Calculations with PBEsol in VASP 6.6.1 were used to find at which pressure the mean nearest-neighbour distance of Ga4Cl7 (R-3m) came to 2.35 Å, within 0.01 Å. Calculations could be carried out only at 0, 2, 4 and 6 GPa.

The first run, at 4 GPa, gave 2.37 Å. 6 GPa was tried next and gave 2.35 Å. It had been chosen because the value was too high and because pressure usually brings the atoms closer together. This lay within the tolerance, and no further settings were tried.